### Finding the share of Be replaced by Zn that gives BeCu (CsCl type) a chosen entropy at 298 K

We want the share of Be replaced by Zn that brings the entropy at 298 K of BeCu (CsCl type) to 22 J/(K·mol of atoms), to within 1 J/(K·mol of atoms). Calculations with PBEsol in VASP 6.6.1 are used to find it. In this workflow the setting can take the values 0, 33.3, 66.7 and 100 % and nothing in between.

Our first setting is 33.3 %. The result is 28 J/(K·mol of atoms). The result lies above the target. A second run at 0 % is needed to find the direction, and it gives 22 J/(K·mol of atoms). The result is within the tolerance, which ends the search.